**Finding the biaxial strain in the (110) plane that gives KCl (rock salt) a chosen band gap**

The question is which biaxial strain in the (110) plane brings the band gap of KCl (rock salt) to 5.160 eV, within 0.008 eV. Calculations with PBEsol in Quantum ESPRESSO answer it. The available settings are -2, -1, 0, +1 and +2 %. No others can be run.

First setting: 0 %. Result: 5.136 eV. The value falls short of the target. One run cannot show which way to go. A second run at +2 % gives 5.012 eV. The result moved away from the target. So the search turns to -1 %, on the opposite side. The result is 5.160 eV. The result lies within the tolerance. No further runs are needed.